Screening crystals of space group P6_3/mmc by formation energy

This exercise looks for a formation energy of -0.418 eV/atom, within 0.100 eV/atom, among 10 crystals of space group P6_3/mmc. Candidates are run one after the other with PBE+U in VASP 6.6.1.

Each candidate's mean atomic mass is already available. The table lists it.

```
candidate,mean atomic mass (u)
Ba3Co2MoO9,51.3
GdLu2Fe7Si2,79.5
MnHgO2,71.9
EuMg2Cu9,64.4
Gd3Ni7BP,77.0
Sr3LaV2O9,43.2
Cs2RbV2F9,44.6
Ba3NiOs2O9,66.3
Zn4InFeO7,41.9
Cs3MgFe2F9,47.0
```

Among crystals of space group P6_3/mmc, a higher mean atomic mass has mostly gone with a higher formation energy in earlier results. The search uses this to choose candidates. We start with Cs2RbV2F9 and obtain a formation energy of -3.199 eV/atom. The value is too low. GdLu2Fe7Si2, with a higher mean atomic mass of 79.5 u, comes next and gives -0.370 eV/atom. GdLu2Fe7Si2 meets the target with -0.370 eV/atom. The search took two runs.